Which of 16 films that contain nitrogen has an ionisation energy of 2.89 eV, within 0.10 eV? To answer this, the ionisation energy of one candidate after another is calculated with r2SCAN+D3(BJ) in the unnamed plane-wave code.

The table below gives the band gap of each candidate, taken from earlier calculations.

| candidate | crystal structure | film | band gap (eV) |
|---|---|---|---|
| Si6Sb2N4O3(010) | – | 8 Å, Sb at the surface | 1.73 |
| GaN(110) | – | 10 Å, Ga at the surface | 1.97 |
| CdCN2(11-20) | R-3m | 5.3 Å | 2.54 |
| ScN(001) | rock salt | 6.8 Å | 0.53 |
| Ga2InN3(110) | – | 10 Å, In at the surface | 0.44 |
| GaAlN2(100) | P-4m2 | 11.0 Å | 2.48 |
| YGaIn2N4(010) | Cm | 7.1 Å | 1.21 |
| Si2N2O(010) | – | 8 Å, N at the surface | 3.58 |
| ZnCN2(110) | I-42d | 12.4 Å | 3.49 |
| Al2InAsN2(11-20) | P3m1 | 7.0 Å | 0.37 |
| H4NF(10-10) | P6_3mc | 7.5 Å | 6.41 |
| ScInN2(10-10) | R-3m | 3.8 Å | 0.63 |
| AlGa2N3(110) | – | 10 Å, Al at the surface | 2.23 |
| Mg3N2(11-20) | R-3c | 5.4 Å | 0.52 |
| Lu3InN4(010) | C2/m | 6.7 Å | 0.92 |
| Al2GaInN4(100) | I-4 | 11.3 Å | 0.63 |

Among films that contain nitrogen, a larger band gap has mostly gone together with a higher ionisation energy in earlier results, and the search uses this as a guide.

Starting with H4NF(10-10), we obtain 7.07 eV. The value is above the target. The next candidate therefore has a smaller band gap: Mg3N2(11-20), at 0.52 eV, gives 2.86 eV. The result falls within the tolerance, so this crystal is the one sought, found after two runs.